# Searching crystals of space group P2 for a target band gap

We calculate the band gap of 13 crystals of space group P2 one after another, with WC in GPAW, until one lands within 0.1 eV of 1.3 eV. A prior relaxation with PBE supplies the structures used here. The mean atomic mass of every candidate is already known:

```
candidate    mean atomic mass (u)
YTaNbAlO8                      43
HfSiSnO6                       47
Ag2Si2O5                       39
Y2TaNbO8                       48
TaVMoSi6                       55
HfSiGeS6                       52
HfTiSi2Ge2                     71
HfSiGeSe6                      84
HfSiGeO6                       42
Hf2TiGeO8                      50
Ti2TaSi4Ge2                    59
SiGeSnO6                       35
HfVMoSi6                       55
```

Among crystals of space group P2, earlier results show that a higher mean atomic mass mostly goes with a smaller band gap. This guides the choice. We start with Y2TaNbO8. Its band gap comes out as 3.5 eV. That is too high, so the next candidate has a higher mean atomic mass: HfTiSi2Ge2, at 71 u. It gives 0.0 eV. The last two results, joined by a straight line, call for a mean atomic mass near 62 u. Among the candidates left, Ti2TaSi4Ge2 at 59 u comes nearest and gives 0.0 eV. The result falls short of the target. We move to a lower mean atomic mass and pick Hf2TiGeO8 (50 u), which gives 2.9 eV. The value is too high. Next comes TaVMoSi6, with a higher mean atomic mass of 55 u, and it gives 0.0 eV. By a straight line through the last two results, the target lies near a mean atomic mass of 53 u. Closest among those left is HfSiGeS6 with 52 u, and it gives 1.4 eV. The value falls within the tolerance, which makes this the crystal the search looks for.